At what strain along [11-20] under uniaxial stress does the band gap of WMoSe4 (P-3m1) come to 0.978 eV, within 0.002 eV? To find out, calculations were run with GFN1-xTB in tblite 0.8.0. Calculations are available only at the settings -1.2, 0, +1.2 and +2.4 %.

At 0 %, the first calculation yields 0.973 eV.

The first result falls short of the target. To learn which way the value changes, a second run is made at +1.2 %, and it yields 0.943 eV.

Moving the setting this way made the result worse, so the next run is placed on the other side, at -1.2 %, where it gives 0.978 eV.

This is close enough to the target of 0.978 eV, and the search stops.